### Target band gap within crystals of space group Cm that contain oxygen: candidate search

Sought is the crystal among 8 crystals of space group Cm that contain oxygen with a band gap of 3.018 eV, within 0.100 eV. The band gap is calculated one candidate at a time with r2SCAN+D4 in the unnamed plane-wave code. The volume per atom of each candidate is known from earlier calculations and is listed below.

```
candidate    volume per atom (Å³)
Ba4Cu2Se3O3                23.431
Zn2AlAgSO3                 13.671
AlGaIn2O6                  11.106
Ba4Cu2S3O3                 21.627
AlGa3O6                    10.081
Zn2AlAgS3O                 17.813
AlGa2InO6                  10.945
AlIn3O6                    12.013
```

In choosing among the candidates, use is made of the observation that, for crystals of space group Cm that contain oxygen, a larger volume per atom mostly goes with a smaller band gap.

AlGa3O6 is calculated first, giving 3.534 eV. Too high. A larger volume per atom is chosen next, that of AlIn3O6 (12.013 Å³), which yields 1.843 eV. A linear estimate from the last two results places the target near a volume per atom of 10.671 Å³. The closest remaining candidate, AlGa2InO6 at 10.945 Å³, yields 2.998 eV. The search among the crystals ends here, since this one fulfils the condition.